This entry documents a search among 14 crystals that contain lithium for a minimum direct gap of 2.41 eV (tolerance 0.10 eV), evaluating candidates individually with optB88-vdW in VASP. Prior to these calculations, all structures had been relaxed using PBE. The following table gives the known mean atomic mass for all candidates.

```
candidate   structure  mean atomic mass (u)
Li2ZrWO6           R3                 38.49
LiIn2CuSe4        I-4                 77.00
Li2ZnSnS4         I-4                 40.78
Li2HfN2         P-3m1                 44.08
Li2TiWO6           R3                 34.16
LiAlO2       I4_1/amd                 16.48
LiIn2CuS4         I-4                 53.55
LiGaO2       I4_1/amd                 27.17
LiZr2BiO6      P4/mmm                 49.44
LiInO2       I4_1/amd                 38.44
Li2HfWO6           R3                 47.22
SrLi2Nb2O7       Cmcm                 33.28
Li2WSnO6           R3                 41.24
Li2ZnSnS4       I-42m                 40.78
```

Among crystals that contain lithium, a higher mean atomic mass has mostly gone with a smaller minimum direct gap in earlier results, and the search uses this as a guide.

1. LiGaO2 is taken first. Its minimum direct gap comes out as 3.48 eV.
2. As the result exceeds the target, the next candidate should have a higher mean atomic mass. LiInO2, with 38.44 u, yields 2.41 eV.

This crystal is the one that was sought, and the search ends here.